### Ge2BiSbTe5 (Cm): adjusting share of Te replaced by Se to reach a set volume per atom

To find the share of Te replaced by Se at which the volume per atom of Ge2BiSbTe5 (Cm) comes to 29.726 Å³ within 0.200 Å³, we ran PBE calculations in VASP 6.6.1. Calculations could be set up at 0, 20, 60, 80 and 100 % and at no other settings.

Starting at 60 %, we obtained 30.142 Å³. Too high. With only one point the direction was unclear, so we ran a second calculation at 80 %, which gave 29.689 Å³. The value was within the tolerance, so we stopped after two runs.